The task was to determine at which biaxial strain in its plane PbIF (single layer) has an electron affinity of 4.155 eV to within 0.010 eV. I answered it with PBE runs in GPAW. Only the settings -1.5, -0.75, 0, +0.75 and +1.5 % are open to me for calculations.

At 0 %, the first result was 4.260 eV. The value is above the target. To find the direction, I tried +0.75 %, which gave 4.308 eV. From a straight line through the last two runs I expected the target near -1.64 %. The run at -1.5 %, the nearest setting, gave 4.152 eV. The result lies within the tolerance of the target, so no further runs are needed.